Ba2TiPbO6 (Amm2): biaxial strain in the (001) plane required for a given band gap

The aim was to find the biaxial strain in the (001) plane at which the band gap of Ba2TiPbO6 (Amm2) reached 0.79 eV, within 0.03 eV. This was determined by calculations with r2SCAN in VASP. The runs were restricted to the following settings: -1.5, 0, +1.5 and +3 %.

A first calculation at 0 % yielded 1.00 eV.

The value lay above the target. Since a single run gave no direction, a second was made at +3 %, giving 0.56 eV.

A straight line through the last two runs reached the target at about +1.4 %. The nearest available setting, +1.5 %, gave 0.79 eV.

This met the tolerance, and the search stopped after three runs.